Calculations with PET-OMat-S in UPET are used to find at which biaxial strain in the (11-20) plane the in-plane stress of Mg2SeS (R-3m) comes to -3.666 GPa, within 0.300 GPa. Runs could be performed at -2.4, -1.2, +1.2 and +2.4 % and at no other settings.

At +2.4 %, the first run yields 3.101 GPa. The value so far was too high. Since more stretching needs more tensile stress, the next run moved to +1.2 %, which gave 1.587 GPa.

On a straight line through the two latest results, the target falls at about -3.0 %, and the run at -2.4 %, the nearest available setting, gives -3.758 GPa. That result is within the tolerance, and no further runs were needed.